Which of 14 sheets that contain selenium has an interlayer binding energy of 0.308 J/m², within 0.005 J/m²? We calculate the interlayer binding energy for one candidate at a time with PET-MAD-S 1.6+D3(BJ) in UPET 0.3.1. For each candidate, the layer spacing is known from earlier calculations. The table shows these values.

```
candidate                           form  layer spacing (Å)
WTeSe            turned 180°, Te over Se              7.440
HfSeS                parallel, S over Se              6.600
Sb2TeSe2         turned 180°, Se over Se              9.960
SbAsTeSe2        turned 180°, Se over As              9.672
In2SeS     turned 180°, Se over a hollow              8.191
GaInSeS           turned 180°, S over Se              8.738
BiSbTeSe2           parallel, Se over Sb             10.031
InSe             turned 180°, Se over In              8.473
Bi2Te2Se            parallel, Te over Bi             10.400
ZrSeS                parallel, S over Se              6.545
Sc2Te2Se            parallel, Te over Te              9.913
GaSbSe2S            parallel, Se over Se              9.137
MoTeSe              parallel, Se over Te              7.285
WSe2             turned 180°, Se over Se              7.092
```

Among sheets that contain selenium, a larger layer spacing mostly goes with a higher interlayer binding energy. Earlier results show this, and the search uses it. First candidate: InSe. Result: 0.293 J/m². This falls short. The next candidate, GaInSeS, has a larger layer spacing of 8.738 Å. Its result is 0.161 J/m². Against the rule of thumb, GaInSeS moved away from the target. Other factors than layer spacing matter too. We go on. To bring the result up, a crystal with a larger layer spacing is needed, and Bi2Te2Se, with a layer spacing of 10.400 Å, gives 0.309 J/m². This is the crystal the search looked for.